The task is to find the share of Zr replaced by Hf at which CaZrS3 (Pnma) has a density of 4.1 g/cm³, within 0.1 g/cm³. The calculations are carried out with MACE-MPA-0 in MACE. The set of available settings is limited to 0, 25, 50, 75 and 100 %.

At 25 %, the first calculation gives 3.8 g/cm³.

This lies below the target, and one point alone does not tell us which way to move. At 0 % we obtain 3.4 g/cm³.

From a straight line through the two most recent points, the target lies near 44 %. At 50 %, the nearest available setting, the result is 4.1 g/cm³.

This result is close enough to the target, so no further runs are needed.

The runs discussed so far are summarised below, in the order in which they were performed.

```
share replaced (%)  density (g/cm³)
25                              3.8
0                               3.4
50                              4.1
```